**Identification of a crystal with a specified formation energy among crystals of space group Fm-3m**

A formation energy of -1.447 eV/atom, within 0.100 eV/atom, is the target of this search among 14 crystals of space group Fm-3m. For each candidate, the formation energy is obtained from a separate PBEsol calculation in VASP 6.6.1. Below, each candidate is listed with its mean nearest-neighbour distance from earlier calculations.

| candidate | mean nearest-neighbour distance (Å) |
|---|---|
| Ag2SiF6 | 1.93 |
| ZrHfSn2O6 | 2.22 |
| La2TiMnS6 | 2.46 |
| La2ScGaO6 | 2.11 |
| In6Br3N | 2.75 |
| In3Bi | 3.29 |
| Ba2LuRuO6 | 2.17 |
| Li2PtCl6 | 2.53 |
| Ba2SrSeO6 | 2.10 |
| LaAl2BiO6 | 2.04 |
| Cs3ScBr6 | 3.01 |
| K2YCuI6 | 3.07 |
| Cu3Au | 2.56 |
| SrCa2IrO6 | 2.15 |

In earlier results for crystals of space group Fm-3m, the formation energy is mostly higher when the mean nearest-neighbour distance is larger. The selection of candidates is based on this.

A first calculation is made for Cu3Au, yielding 0.001 eV/atom. A smaller mean nearest-neighbour distance is sought in the next candidate because the last result lies above the target. This leads to Ag2SiF6, with 1.93 Å, which gives -2.173 eV/atom. Drawing a straight line through the last two points, the target should sit near a mean nearest-neighbour distance of 2.14 Å. SrCa2IrO6 is nearest among those left, with 2.15 Å, and comes out at -1.877 eV/atom. From the last two results, a linear estimate points to a mean nearest-neighbour distance of roughly 2.47 Å. Among those left, La2TiMnS6 is closest with 2.46 Å. It returns -1.461 eV/atom. The target is thereby met within the tolerance, and this crystal is taken as the one looked for.